We're looking through 9 crystals that contain gallium for a band gap of 0.7 eV, with a tolerance of 0.1 eV. The band gap of each candidate is calculated with r2SCAN in the unnamed plane-wave code as we go. Already known for each candidate is its mean atomic mass, shown below.

```
candidate         mean atomic mass (u)
GaGe2 (P6/mmm)                   71.66
GaSb (I-4m2)                     95.74
GaAs (P4/mmm)                    72.32
Al2GaP3 (P3m1)                   36.10
Ga4P3N (I-42m)                   48.23
Ga3Sb (I4/mmm)                   82.73
GaCd (rock salt)                 91.07
InGaAs2 (R3m)                    83.60
Ga4PN3 (I-42m)                   43.99
```

So for crystals that contain gallium, earlier results say the mean atomic mass and the band gap mostly move in opposite directions. A higher mean atomic mass tends to mean a smaller band gap, and we pick on that basis. The search opens with GaCd, with a band gap of 0.0 eV. This undershoots. The search turns to GaGe2, whose mean atomic mass is lower at 71.66 u. The result is 0.0 eV. Below the target. Next is Ga4P3N, whose mean atomic mass is lower at 48.23 u, giving 1.2 eV. So this is where the search ends up after three runs. From the results so far and the rule we used to steer it, the crystal we want should have a mean atomic mass between 48.23 u and 71.66 u, with 0.7 eV as the goal. None of the candidates we haven't tried yet falls inside that range. The closest result was for Ga4P3N, at 1.2 eV.